Our goal is a density of 4.958 g/cm³ for GaAl3N4 (Pm-3m), within 0.007 g/cm³, and the setting we can change is the biaxial strain in the (001) plane. We find it by running PBEsol calculations in VASP. To answer this, we work with a short list of settings: 0, +0.75, +1.5 and +2.25 %. No other settings can be used for the runs.

The search starts at 0 %, where the result is 4.999 g/cm³. Let us use what we know from physics. The current value is too high, and stretching a crystal usually lowers its density. That points us toward +0.75 %, and the calculation gives 4.954 g/cm³. Because this is within the tolerance, the search is finished after two runs. Interpolating between our results, we find that the value would be exactly 4.958 g/cm³ at about +0.683 %.